At which biaxial strain in the (001) plane does the minimum optical phonon frequency of HfTiCN (P4/mmm) come to 208.34 cm⁻¹? The tolerance is 0.50 cm⁻¹. Runs are done with PBE in Quantum ESPRESSO 7.5. The available settings are 0, +0.75, +1.5 and +2.25 %. No others can be run.

The first run is at 0 %. It gives 217.99 cm⁻¹. Run one was at an extreme setting. The value was above the target. Only one direction is left to search. +0.75 % was tried next. Result: 215.91 cm⁻¹. Not far enough yet. Going on to +1.5 % gives 212.68 cm⁻¹. A straight line through the last two runs reaches the target at about +2.51 %. The nearest available setting is +2.25 %. It gives 208.66 cm⁻¹. This is close enough. The search is complete after four runs.